**Screening crystals of two elements for a target band gap**

We search 12 crystals of two elements for a band gap of 3.631 eV. The tolerance is 0.100 eV. Candidates are calculated one after the other with LDA in SIESTA. Structural relaxation was done separately, with HSE06.

The known mean atomic masses of the candidates are as follows.

```
candidate	mean atomic mass (u)
Ga2O3 (Pbcn)	37.49
HfO2 (P4_2/nmc)	70.16
MoO2 (fluorite)	42.65
GaN (zinc blende)	41.87
SrN6 (Fddd)	24.52
ZnS (P3m1)	48.72
ZnS (P6_3mc)	48.72
SiO2 (C222_1)	20.03
ZnTe (wurtzite)	96.49
ZrO2 (Pca2_1)	41.07
Si3N4 (P31c)	20.04
ScN (zinc blende)	29.48
```

In earlier results for crystals of two elements, a smaller band gap mostly comes with a higher mean atomic mass. Candidates are chosen with this in mind. First, GaN: the band gap is 1.906 eV. Below the target, the search moves to a lower mean atomic mass and takes SiO2 (20.03 u). This gives 5.817 eV. A straight line through the last two results puts the target at a mean atomic mass of about 32.24 u. Of the remaining candidates, ScN comes nearest, at 29.48 u. It gives 2.315 eV. The last two results suggest, by a linear estimate, a mean atomic mass of about 25.93 u. SrN6 is closest among those left, at 24.52 u. It yields 3.665 eV. It meets the target within the tolerance. The search ends after four runs.